Target: a volume per atom of 15.58 Å³ for NiPtGe2 (P2_1/m), within 0.01 Å³. I vary the biaxial strain in the (001) plane and calculate with PBE, using SIESTA. I have no settings other than -1, -0.5, 0, +0.5 and +1 % to work with.

First run, at 0 %: 15.46 Å³. The value so far is too low. Since stretching a crystal usually gives it more volume, I moved to +0.5 %, which gave 15.52 Å³. A straight line through the last two runs reaches the target at about +1.00 %. The nearest setting available is +1 %, which gives 15.58 Å³. That meets the target of 15.58 Å³, and I end the search.